**Tuning the mean nearest-neighbour distance of Mg4Ni3 (C2/m) by biaxial strain in the (001) plane**

The target is a mean nearest-neighbour distance of 2.488 Å for Mg4Ni3 (C2/m), with an accepted deviation of 0.001 Å. The required biaxial strain in the (001) plane is found from a series of PBEsol calculations in VASP 6.6.1. Only the settings -4.5, -3, -1.5 and 0 % are available for runs.

The first run is made at 0 % and gives 2.460 Å.

The first run was made at the extreme setting of the range, and the value obtained there was too low. Only settings on one side remain, so -1.5 % is run next. It gives 2.464 Å.

Moving on in the same direction, a run at -3 % is made, giving 2.473 Å.

A straight line through the last two runs reaches the target at about -5.5 %. The nearest available setting, -4.5 %, is used next and gives 2.488 Å.

This result is accepted as within the tolerance, and the search is concluded.

For reference, all runs are tabulated below in order of execution.

```json
[
  {"strain (%)": 0, "mean nearest-neighbour distance (Å)": 2.460},
  {"strain (%)": -1.5, "mean nearest-neighbour distance (Å)": 2.464},
  {"strain (%)": -3, "mean nearest-neighbour distance (Å)": 2.473},
  {"strain (%)": -4.5, "mean nearest-neighbour distance (Å)": 2.488}
]
```